The minimum direct gap of LuYO3 (P3m1) depends on the biaxial strain in the (0001) plane. The aim is a value of 5.00 eV, within 0.01 eV. The runs use LAK in VASP. Calculations are available only at -3, -1.5, 0, +1.5 and +3 %.

A first calculation at 0 % yields 4.85 eV. The result is too low. A single run cannot show the direction. The next run is at -3 %, and it gives 5.00 eV. This value is close enough to the target. The search is complete.